Aim: among 17 crystals that contain selenium, find one with a maximum zone-centre phonon frequency without LO shift of 217 cm⁻¹, within 10 cm⁻¹. Candidates are calculated one by one with r2SCAN+D3(BJ) in VASP. Earlier calculations give the mean nearest-neighbour distance of each candidate, as listed below.

| candidate | structure | mean nearest-neighbour distance (Å) |
|---|---|---|
| La2SeCl2F2 | R-3m | 2.684 |
| HfPtSe2S2 | P3m1 | 2.507 |
| Bi4Te4SeS | P2/m | 3.031 |
| In2SeS | P-6m2 | 2.583 |
| In2TeSe | R3m | 2.742 |
| AlSe | C2/m | 2.449 |
| ZrTiSe2S2 | P3m1 | 2.535 |
| NiSe2 | CdI2 type | 2.381 |
| Al2SeS | P-3m1 | 2.373 |
| Bi4TeSe5 | Cm | 2.912 |
| NbSe2 | R3m | 2.596 |
| In2SeS | R3m | 2.583 |
| ZrSe2 | CdI2 type | 2.689 |
| Al2TeSe | P6_3mc | 2.544 |
| InSe | C2/m | 2.678 |
| Sb4Te4SeS | P2/m | 2.952 |
| Al2SeS | R3m | 2.373 |

For crystals that contain selenium, earlier results link a larger mean nearest-neighbour distance with a lower maximum zone-centre phonon frequency without LO shift in most cases. That trend steers the choice of candidate.

1. Starting with Al2SeS (R3m), the result is 482 cm⁻¹.
2. Too high. The next candidate should have a larger mean nearest-neighbour distance, so Bi4TeSe5 (2.912 Å) is tried. It gives 177 cm⁻¹.
3. Below the target, so the search moves to a smaller mean nearest-neighbour distance. In2TeSe, with 2.742 Å, gives 214 cm⁻¹.

This crystal is the one sought. The search is complete after three runs.